The search here runs through 13 crystals of three elements, looking for a Debye temperature of 552 K within 20 K. Each candidate is calculated in turn with PET-OMat-S, using UPET 0.3.1. For every candidate, the mean nearest-neighbour distance is known from previous calculations:

| candidate | structure | mean nearest-neighbour distance (Å) |
|---|---|---|
| Al2PN | Cm | 2.0294 |
| TaMoN2 | P6_3/mmc | 2.2011 |
| Ba3SrPb4 | Cm | 3.4130 |
| MoSiN2 | P3m1 | 1.8197 |
| Fe2Ni3Pt3 | Pmm2 | 2.5305 |
| Nb6AlIn | Pm-3 | 2.6463 |
| Ta3NbN4 | C2/c | 2.2136 |
| Ti3Ru2Mo | P4/mmm | 2.6832 |
| CuPdSn | I4/mmm | 2.6765 |
| TiMoSe2 | P-3m1 | 2.5849 |
| Ga4CdAu | Pmn2_1 | 2.6917 |
| TiNi6Si4 | P-6m2 | 2.3026 |
| CoNiGe4 | R-3m | 2.4440 |

Earlier results for crystals of three elements show that those with a larger mean nearest-neighbour distance mostly have a lower Debye temperature, which helps guide the choice.

First up is Fe2Ni3Pt3, with a result of 348 K. Since the value is below the target, TaMoN2 follows, its mean nearest-neighbour distance of 2.2011 Å being smaller. It returns 673 K. A linear estimate aims at a mean nearest-neighbour distance of about 2.3237 Å, and TiNi6Si4, at 2.3026 Å, is the nearest candidate remaining. It gives 484 K. A straight line through the last two results puts the target at a mean nearest-neighbour distance of about 2.2661 Å. Of the candidates left, Ta3NbN4 comes nearest (2.2136 Å), and it gives 549 K. This crystal fits, and the search ends here.